To find which of 11 crystals of three elements has an effective electron mass within 0.020 mₑ of 0.239 mₑ, I calculated the candidates in turn with PBE, using SIESTA.

For each candidate, the minimum direct gap is known from calculations done before:

```
candidate,minimum direct gap (eV)
Cd4TeS3 (Amm2),0.329
TiSiO4 (R-3m),3.206
Si6SnC7 (R3m),2.434
Cd2SeS (Cm),0.865
Rb5AgSe3 (P-62m),1.011
HfSi2N4 (Cc),1.979
Ge2SnN4 (R3m),0.373
GeSnN2 (R3m),1.369
RbInTe2 (I4/mcm),1.241
In2HgSe4 (I-4),0.650
Cu4Br3Cl (Pm-3m),1.455
```

From what we already know about crystals of three elements, a larger effective electron mass usually comes with a larger minimum direct gap. That guided the next pick.

The first crystal I calculated was Cd4TeS3, which gave 0.087 mₑ. Too low. Next I took In2HgSe4, whose minimum direct gap is larger (0.650 eV), and got 0.085 mₑ. In2HgSe4 went the wrong way, contrary to what I expected from its minimum direct gap. So minimum direct gap is only part of the picture, and I continued. As the last result was too low, the search moved to a larger minimum direct gap and took Rb5AgSe3 (1.011 eV), giving 0.247 mₑ. That makes this the crystal I was after, matching 0.239 mₑ closely enough.